A search over the biaxial strain in the (0001) plane for a target volume per atom of Zn5Hg2TeS6 (R3m)

This search targets a volume per atom of 22.584 Å³ (within 0.040 Å³) for Zn5Hg2TeS6 (R3m) by varying the biaxial strain in the (0001) plane. All runs use Stillinger-Weber in LAMMPS 22 Jul 2025. Only the settings -2, -1, 0, +1 and +2 % could be computed, so the answer has to be chosen from among them.

I begin at -1 %, where I find 22.380 Å³. At this point my result was too low. It is known that stretching a crystal usually gives it more volume, so the next setting I chose was 0 %, and it yielded 22.599 Å³. The result agrees with 22.584 Å³ within the tolerance, which concluded the search. In total I made two runs. Between the runs, interpolation gives about -0.07 % as the setting for exactly 22.584 Å³.